### Candidates among crystals that contain germanium for a set minimum direct gap

We want a crystal among 11 crystals that contain germanium whose minimum direct gap is 1.70 eV to within 0.10 eV. Each candidate is calculated separately with PBE in VASP. The crystal structures had been relaxed with LDA before these calculations.

The mean atomic mass of each candidate is known in advance and given below.

```json
[
  {"candidate": "GeO2", "structure": "P6_222", "mean atomic mass (u)": 35},
  {"candidate": "SiGeSn2O8", "structure": "I-4", "mean atomic mass (u)": 39},
  {"candidate": "Si3Ge3N8", "structure": "Imm2", "mean atomic mass (u)": 30},
  {"candidate": "HfSi2GeSn2N8", "structure": "Pm", "mean atomic mass (u)": 47},
  {"candidate": "Cs2Ge2Br3Cl3", "structure": "Cm", "mean atomic mass (u)": 76},
  {"candidate": "Ge5Te4S", "structure": "Cm", "mean atomic mass (u)": 91},
  {"candidate": "GeSnTe2", "structure": "R3m", "mean atomic mass (u)": 112},
  {"candidate": "Ge3N4", "structure": "P31c", "mean atomic mass (u)": 39},
  {"candidate": "MgZnGe2O6", "structure": "R3", "mean atomic mass (u)": 33},
  {"candidate": "Cs2GeCl6", "structure": "Fm-3m", "mean atomic mass (u)": 61},
  {"candidate": "Si2GeN4", "structure": "Pm", "mean atomic mass (u)": 26}
]
```

Among crystals that contain germanium, a higher mean atomic mass has mostly gone with a smaller minimum direct gap in earlier results, and the search uses this.

The search starts with SiGeSn2O8, which yields 2.05 eV. The value is too high. Moving to a higher mean atomic mass, we take HfSi2GeSn2N8, whose mean atomic mass is 47 u, and obtain 1.70 eV. The result meets the target, so this crystal ends the search.